For Fe2Ni8PdPt (P2/m), we look for the biaxial strain in the (001) plane at which the density comes to 10.216 g/cm³, allowing 0.020 g/cm³ either way. We use PET-OMat-S in UPET for each calculation. One practical point before we go on: calculations can be done only at 0, +1, +2 and +3 %.

The first run, at 0 %, gives 10.345 g/cm³. The current result is too high. We can use what we know, namely that stretching a crystal usually lowers its density, to pick +1 % as the next setting. It gives 10.216 g/cm³. Good, that lies within the tolerance of the target value. The search ends here.